At which biaxial strain in the (0001) plane does the maximum atomic spin moment of TaFeS4 (P-6m2) reach 1.437 μB, within 0.009 μB? Calculations with PBE+D3(BJ) in GPAW are used to answer this question. Within this study, a crystal can be computed at -3, 0, +1.5 and +3 % only.

A first calculation at 0 % yields 1.490 μB.

The value exceeds the target. Since one point alone gives no direction, a further run follows at −3 %, yielding 1.438 μB.

That is close enough to the target of 1.437 μB, so the search stops after two runs.